Which of 8 crystals that contain tin has an estimated Vickers hardness of 4.74 GPa, within 0.08 GPa? We answer this by calculating the estimated Vickers hardness of one candidate after another with PET-OMat-S in UPET.

The following table lists the bulk modulus of the candidates, taken from earlier calculations.

```
candidate   structure  bulk modulus (GPa)
SiGeSn2          Imm2                49.5
SiGe4Sn3C8       Fmm2               149.3
Si5Sn3          P-43m                60.6
Si4Ge7Sn3         R3m                56.4
Si4GeSn          P3m1                68.6
Si4Ge5Sn2C       P3m1                63.8
SiGe3Sn2         P3m1                50.6
Ge4SnC             Cm                62.7
```

Earlier results for crystals that contain tin show that those with a higher bulk modulus mostly have a higher estimated Vickers hardness. This guides the choice of candidates.

The first candidate is SiGe4Sn3C8, with a calculated estimated Vickers hardness of 17.74 GPa. Being above the target, the result calls for a lower bulk modulus. The next candidate, Si4Ge7Sn3 at 56.4 GPa, gives 5.44 GPa. A straight line through the two most recent results meets the target at a bulk modulus near 51.1 GPa. The nearest remaining candidate, SiGe3Sn2 with 50.6 GPa, gives 4.82 GPa. With a result matching 4.74 GPa, this crystal is the one sought, identified after three runs.